# Si3N4 (P31c): the biaxial strain in the (0001) plane required for a given volume per atom

Calculations with PBE in Quantum ESPRESSO were used to find the biaxial strain in the (0001) plane at which Si3N4 (P31c) has a volume per atom of 10.846 Å³, within 0.020 Å³. Calculations are restricted to the settings -1, -0.5, 0, +0.5 and +1 %, and no others can be run.

A value of 10.529 Å³ was obtained from the first run, at -1 %. The run so far gave a value that is too low, and stretching a crystal usually gives it more volume. This points towards 0 %, which was run next and gave 10.684 Å³. A straight line through the last two results gives about +1.05 % for the target. The nearest available setting is +1 %, which gave 10.840 Å³. The tolerance is met by this value, so the search was concluded.

All runs described above are listed below in the order in which they were made.

| strain (%) | volume per atom (Å³) |
|---|---|
| -1 | 10.529 |
| 0 | 10.684 |
| 1 | 10.840 |